ScGe (Cmcm): strain normal to the plane against biaxial strain in the (100) plane

For ScGe (Cmcm), the strain normal to the plane depends on the biaxial strain in the (100) plane. This search finds the biaxial strain in the (100) plane that gives a strain normal to the plane of −0.300 %, within 0.060 %. The calculations are done with MACE-MPA-0 in MACE. Calculations are restricted to the settings -1, -0.5, +0.5 and +1 %.

The first run is at −1 %. It gives 0.653 %. The value so far is too high. Since a crystal that is stretched in a plane usually gets thinner across it, the next setting is taken from the side this points to. That setting is −0.5 %. It gives 0.322 %.

Fitting a straight line to the last two runs gives an estimate of +0.44 %. The run is made at +0.5 %, the nearest available setting. The result is −0.317 %. The result is close enough to the target. The search finishes after three runs.